The question is which biaxial strain in the (001) plane gives GeSnPb6 (P-42m) a density of 7.68 g/cm³, to within 0.01 g/cm³, and it is answered by r2SCAN calculations in the unnamed code. Calculations are available only at -0.75, 0, +0.75 and +1.5 %, so the answer has to be chosen from among these settings.

A first calculation at 0 % yields 7.73 g/cm³.

As the value we have is too high, we use the fact that stretching a crystal usually lowers its density to decide where to go next. This points to +1.5 %, for which the calculation gives 7.65 g/cm³.

The linear estimate from the last two runs is about +0.94 %, so the next run is at the nearest available setting, +0.75 %. It gives 7.68 g/cm³.

Since this lies within the tolerance of the target value, we stop here, having made three runs in total.